# A crystal with a chosen density, picked from crystals of space group Im-3m

Among 9 crystals of space group Im-3m, which one has a density of 5.182 g/cm³, within 0.400 g/cm³? PBE calculations in VASP 6.6.1 are run for one candidate at a time. The mean atomic mass is known for all candidates and is given here.

| candidate | mean atomic mass (u) |
|---|---|
| Zn4W | 89.1 |
| CaF7 | 21.6 |
| Pb4H | 166.0 |
| Al4Pt | 60.6 |
| SiTe3 | 102.7 |
| Li3Au5 | 125.7 |
| Hg5O3 | 131.4 |
| Mg4Sn | 43.2 |
| ZrB3As4 | 52.9 |

In earlier data on crystals of space group Im-3m, candidates whose mean atomic mass is higher mostly also have a density that is higher. The next pick relies on this.

First candidate: CaF7, with 3.248 g/cm³. Too low. Next is a crystal with a higher mean atomic mass, Mg4Sn at 43.2 u. Result: 2.388 g/cm³. For Mg4Sn, the value moved the wrong way. The mean atomic mass is not the only factor. The search goes on. Because the result is too low, we choose Zn4W, whose mean atomic mass of 89.1 u is higher. Its result is 6.921 g/cm³. A straight line through the last two points meets the target near a mean atomic mass of 71.5 u. Among those left, Al4Pt is nearest with 60.6 u. Its result is 5.121 g/cm³. This is the crystal searched for. The search ends.